# Density of ZnO (wurtzite) as a function of pressure

Goal: find the pressure at which the density of ZnO (wurtzite) reaches 6.08 g/cm³, within 0.03 g/cm³. Calculations with PET-OMAD-S in UPET. Runs are possible only at 0, 5, 10 and 20 GPa.

The first calculation, at 0 GPa, returns 5.72 g/cm³. Current result: too low. Because pressure raises the density, 5 GPa is the setting to try next. The run gives 5.91 g/cm³. The last two runs put the target at about 9.5 GPa on a straight line. The closest setting, 10 GPa, gives 6.08 g/cm³. This is within tolerance of the target, so the search ends.